Screening crystals of space group P3m1 for a target minimum optical phonon frequency

We ask which of 14 crystals of space group P3m1 has a minimum optical phonon frequency of 45.2 cm⁻¹, within 4.0 cm⁻¹, and calculate the minimum optical phonon frequency one candidate at a time with PBE in VASP 6.6.1.

The known mean atomic mass of all candidates appears in the table below.

| candidate | mean atomic mass (u) |
|---|---|
| GaAgO2 | 52.40 |
| SiSn | 73.40 |
| MgHgTe2 | 120.02 |
| MgHg3Te2S2 | 118.17 |
| Zn2Cd2TeS3 | 72.42 |
| LuScO3 | 53.58 |
| Mg6TeSe5 | 55.69 |
| In3SbP2 | 88.03 |
| Ga2PN | 46.11 |
| Al2InSb3 | 89.01 |
| HfMoC | 95.48 |
| Ga2InAs2P | 72.51 |
| Al2Ga2PN3 | 33.30 |
| AlInBi2 | 139.94 |

Among crystals of space group P3m1, a higher mean atomic mass mostly goes with a lower minimum optical phonon frequency, according to earlier results. The search uses this to pick the next candidate. Our first calculation, on Ga2PN, returns 91.4 cm⁻¹. The result exceeds the target. We therefore pick In3SbP2, whose mean atomic mass is higher at 88.03 u, and obtain 30.1 cm⁻¹. From a linear estimate, the target lies at a mean atomic mass of about 77.70 u. Among the candidates left, SiSn is closest with 73.40 u, giving 47.4 cm⁻¹. With this result the search finds its crystal and stops after three runs.